For NaCl (rock salt), the biaxial strain in the (110) plane is adjusted until the band gap comes to 4.79 eV, within 0.01 eV. The band gap is calculated with PBE in Quantum ESPRESSO. Runs are available only at -1.2, 0, +1.2 and +2.4 %.

The search starts at +1.2 %. The result is 4.88 eV. This is too high. One run does not show which way to go, so a second run is made at +2.4 %. It gives 4.79 eV. The target is met at +2.4 %, with 4.79 eV.